**Selecting from arsenic-doped crystals that contain sulfur by substitution energy**

The question is which of 10 arsenic-doped crystals that contain sulfur has a substitution energy of 1.711 eV to within 0.060 eV. The substitution energy is obtained candidate by candidate from PET-OMAD-S+D3(BJ) calculations in UPET. From earlier calculations, the change in volume per atom of each candidate is already known, and the values are listed below.

| candidate | crystal structure | defect | change in volume (%) |
|---|---|---|---|
| Cd2SeS | R-3m | As-doped, cell of 28 atoms | 0.776 |
| CuInS2 | I-42d | As-doped, cell of 32 atoms | 1.469 |
| Zn6Se5S | Cm | As-doped, cell of 24 atoms | 0.032 |
| GaS | R-3m | As-doped, +2.4% biaxial strain in the (0001) plane, cell of 64 atoms | 0.033 |
| WMo3S8 | Pmm2 | As-doped, cell of 24 atoms | 0.599 |
| Mo2SeS3 | P3m1 | As-doped, cell of 24 atoms | 0.586 |
| Bi2Sb2Se3S3 | R3m | As-doped, cell of 30 atoms | −0.927 |
| W4SeS7 | P3m1 | As-doped, cell of 48 atoms | −0.115 |
| Zn3Hg2S5 | R3m | As-doped, cell of 30 atoms | 0.913 |
| CdS | zinc blende | As-doped, cell of 32 atoms | 0.809 |

For arsenic-doped crystals that contain sulfur, earlier results indicate that the change in volume per atom and the substitution energy mostly rise together, with a larger change in volume per atom going with a higher substitution energy. We let this guide the search. For the first candidate, As-doped GaS, the calculation gives 1.377 eV. The value is too low. A larger change in volume per atom should help, so we take As-doped Mo2SeS3, whose change in volume per atom is 0.586 %, and obtain 1.622 eV. A linear estimate based on the last two results gives a change in volume per atom of about 0.787 %, and As-doped Cd2SeS, with 0.776 %, is closest among the remaining candidates. Its result is 1.998 eV. On a straight line through the last two points, the target corresponds to a change in volume per atom of about 0.631 %. We therefore take As-doped WMo3S8, whose change in volume per atom of 0.599 % is the closest left, and obtain 1.741 eV. We have therefore found the crystal in question and can stop here.